### Screening crystals that contain zinc for a chosen elastic constant C12

The task is to find which of 13 crystals that contain zinc has an elastic constant C12 of 56.8 GPa, within 3.0 GPa. The elastic constant C12 is calculated one candidate at a time with PET-OMat-S in UPET.

Here is the mean nearest-neighbour distance of each candidate, taken from earlier calculations:

| candidate | structure | mean nearest-neighbour distance (Å) |
|---|---|---|
| Th2Zn | I4/mcm | 3.063 |
| Ac2ZnGe | Heusler | 3.373 |
| Zn5CoO6 | P3m1 | 2.003 |
| Zn5Hg3Se8 | P3m1 | 2.523 |
| Ti4ZnSnC2 | P-6m2 | 2.325 |
| ZnTe | rock salt | 2.892 |
| MgZnO2 | I-42d | 1.994 |
| ZnBe6Ni | R-3m | 2.194 |
| ZnNiCuPd | F-43m | 2.557 |
| Zn2BeSe2S | P3m1 | 2.326 |
| Mg4Zn3CdTe8 | R3m | 2.734 |
| Zn2SnAsP | P4mm | 2.593 |
| Zn2CdO3 | P6_3mc | 2.027 |

The choice is guided by earlier results for crystals that contain zinc: in those, a larger mean nearest-neighbour distance mostly came with a lower elastic constant C12.

Starting with ZnNiCuPd, the calculated elastic constant C12 is 144.6 GPa. This is more than the target, which points toward a larger mean nearest-neighbour distance. Th2Zn, with 3.063 Å, gives 57.5 GPa. This crystal is the answer, since its result is within the tolerance of the target.